**Volume per atom of NiSi2 (fluorite) as a function of strain along [111] under uniaxial stress**

For NiSi2 (fluorite), the strain along [111] under uniaxial stress is varied until the volume per atom is within 0.010 Å³ of 13.566 Å³. The runs use PBE in VASP. Results can be obtained for -2, -1, 0, +1 and +2 %, and for no setting in between or beyond.

A first run at 0 % yields 13.438 Å³. So far the result is too low. It is known that stretching a crystal usually gives it more volume. This points to +2 % as the next setting, and it gives 13.565 Å³. The result lies close enough to the target of 13.566 Å³, so no further run is needed.